The task was to find which of 11 crystals that contain arsenic had a shear modulus of 10 GPa, within 1 GPa. The shear modulus was calculated with MACE-MPA-0 in MACE for one candidate at a time. Before the search, the mean nearest-neighbour distance of each candidate was collected from earlier calculations:

| candidate | structure | mean nearest-neighbour distance (Å) |
|---|---|---|
| K2Ca2AsP | P4mm | 3.02 |
| Ga2AsP | P-4m2 | 2.42 |
| AlIn2As3 | P3m1 | 2.57 |
| Ba2PbAs2 | Cmc2_1 | 3.06 |
| Mg2SiGeAs4 | I-4 | 2.46 |
| Sr2VAsO6 | P4/mmm | 2.12 |
| CaBiAsO6 | P312 | 1.97 |
| In3SbAsP | Cm | 2.64 |
| Al2In3BiAs4 | R3m | 2.60 |
| Al3Ga2As4P | Imm2 | 2.45 |
| Al3GaSbAs2P | Cm | 2.45 |

Earlier results showed a trend for crystals that contain arsenic: those with a larger mean nearest-neighbour distance mostly had a lower shear modulus. This guided which candidate was tried. For the first candidate, In3SbAsP, the shear modulus was 20 GPa. Since the result was above the target, I moved to a larger mean nearest-neighbour distance and took K2Ca2AsP (3.02 Å). This gave 10 GPa. This was the crystal that was being looked for, so the search ended.